Finding the biaxial strain in the (100) plane that gives NbGaPb2O6 (P4/mmm) a target volume per atom

We determine the biaxial strain in the (100) plane at which NbGaPb2O6 (P4/mmm) has a volume per atom of 12.685 Å³. The tolerance is 0.010 Å³. Calculations use PBEsol as implemented in VASP 6.6.1. Calculations are available only at -0.5, 0, +0.5 and +1 %.

At 0 %, the first calculation yields 12.520 Å³. The result to date is too low. The next step follows from the fact that stretching a crystal usually gives it more volume. Setting +1 % gives 12.686 Å³. With this result inside the tolerance, the search stops.